### Finding the share of Te replaced by Se that gives MgTe (zinc blende) a target mean nearest-neighbour distance

At what share of Te replaced by Se does the mean nearest-neighbour distance of MgTe (zinc blende) reach 2.82 Å, within 0.01 Å? We answer this with PBE calculations in VASP. Only 0, 25, 50, 75 and 100 % can be used as settings for the runs.

We started at 50 %, which gives 2.67 Å. Too low, but a single run gives no direction, so we added a run at 25 %. It gives 2.70 Å. Right direction, not far enough: the run at 0 % yields 2.82 Å. That is within the tolerance of the target, so the search stops here.